Calculations with GFN1-xTB in tblite 0.8.0 are used to find the biaxial strain in the (100) plane at which the density of Si4GeSnC2 (Pm) equals 4.056 g/cm³ to within 0.010 g/cm³. Only the settings 0, +1.5, +3 and +4.5 % were available for the runs.

Starting at +3 %, the calculation gives 3.967 g/cm³. It is known that stretching a crystal usually lowers its density. With the present value too low, the next run therefore uses 0 %, which yields 4.096 g/cm³. From a straight line through the last two points, about +0.9 % should reach the target. Running at the nearest setting, +1.5 %, gives 4.028 g/cm³. No setting reaches the target. The neighbouring settings 0 % and +1.5 % give results on either side of 4.056 g/cm³, but neither lies within the tolerance. The closer of the two is +1.5 %, with 4.028 g/cm³. A straight line between the two results reaches the target at about +0.9 %.